Task: among 13 crystals that contain yttrium, find one with a degree of spin polarisation near the Fermi level of 43.43 % ± 2.00 %. Candidates are calculated one by one with PBE in VASP.

Already available for all candidates is the mean atomic mass:

```
candidate           mean atomic mass (u)
Y2TiGe2 (P4/mbm)                    74.2
Y2CoO4 (I4/mmm)                     43.0
TbY2ClO4 (P4/mmm)                   54.5
YFe2B2 (I4/mmm)                     44.4
Y3TiO6 (Cm)                         41.1
YFe2 (cubic Laves)                  66.9
LaYFe2O6 (R32)                      43.5
YScV2O6 (P-3m1)                     33.2
YMnSi (P4/nmm)                      57.3
YMn2Ge2C (P4/mmm)                   59.3
GdYP2 (R-3m)                        77.0
LaYFe2O6 (P4/mmm)                   43.5
CeY (R-3m)                         114.5
```

Among crystals that contain yttrium, earlier results indicate that a higher mean atomic mass mostly goes with a lower degree of spin polarisation near the Fermi level. The choice of candidates was guided by this.

First run, YScV2O6: degree of spin polarisation near the Fermi level 50.48 %.

Too high. Next is Y3TiO6, whose mean atomic mass is higher (41.1 u). Result: 67.79 %.

Departure from the rule of thumb at Y3TiO6: the result moved away from the target. More than the mean atomic mass is involved. The search is continued. Since the result is too high, YFe2 follows, its mean atomic mass being higher at 66.9 u. It gives 13.52 %.

A straight line through the last two results puts the target at a mean atomic mass of about 52.7 u. Of those left, TbY2ClO4 comes nearest (54.5 u) and gives 94.82 %.

The target corresponds, by a straight line through the two latest results, to a mean atomic mass of about 62.3 u. YMn2Ge2C is closest at 59.3 u. It gives 21.10 %.

Since the result is too low, YMnSi follows, its mean atomic mass being lower at 57.3 u. It gives 43.64 %.

This matches the target within the tolerance, and the search ends with this crystal.